The aim here is to find the biaxial strain in the (0001) plane at which Mg3Sb2 (P-3m1) has a strain normal to the plane of -0.6 %, within 0.1 %, using LAK calculations in VASP. Runs are possible at -3, -1.5, +1.5 and +3 % and at no other setting.

The first run, at +3 %, gives -1.3 %. Because a crystal that is stretched in a plane usually gets thinner across it and the current value is too low, the workflow selects -1.5 % as the next setting. It returns 0.7 %. The last two runs, joined by a straight line, point to about +1.4 %. Running at the nearest available setting, +1.5 %, gives -0.6 %. This lies within the tolerance, so the search ends.